A mean nearest-neighbour distance of 2.7642 Å, to within 0.0300 Å, is wanted from among 14 crystals of two elements. The mean nearest-neighbour distance is worked out in the unnamed plane-wave code with AFQMC, one crystal at a time.

Known in advance for every candidate is its mean atomic mass, given here.

```json
[
  {"candidate": "CdTe (zinc blende)", "mean atomic mass (u)": 120},
  {"candidate": "BP (zinc blende)", "mean atomic mass (u)": 21},
  {"candidate": "Li2O (antifluorite)", "mean atomic mass (u)": 10},
  {"candidate": "GaAs (zinc blende)", "mean atomic mass (u)": 72},
  {"candidate": "MgS (zinc blende)", "mean atomic mass (u)": 28},
  {"candidate": "BaO (rock salt)", "mean atomic mass (u)": 77},
  {"candidate": "K2O (antifluorite)", "mean atomic mass (u)": 31},
  {"candidate": "SiGe (zinc blende)", "mean atomic mass (u)": 50},
  {"candidate": "BeTe (zinc blende)", "mean atomic mass (u)": 68},
  {"candidate": "CaO (rock salt)", "mean atomic mass (u)": 28},
  {"candidate": "CdF2 (fluorite)", "mean atomic mass (u)": 50},
  {"candidate": "PbTe (zinc blende)", "mean atomic mass (u)": 167},
  {"candidate": "BeO (rock salt)", "mean atomic mass (u)": 13},
  {"candidate": "BeSe (zinc blende)", "mean atomic mass (u)": 44}
]
```

Earlier results suggest a rule for crystals of two elements. Those with a higher mean atomic mass mostly show a larger mean nearest-neighbour distance, and the next candidate is picked accordingly. For GaAs, the first candidate, the mean nearest-neighbour distance is 2.4481 Å. Below the target, so the search moves to a higher mean atomic mass. CdTe, with 120 u, gives 2.8147 Å. Too high. The next candidate should have a lower mean atomic mass, so BaO (77 u) is tried. It gives 2.7679 Å. This is the crystal that was looked for, so the search ends here.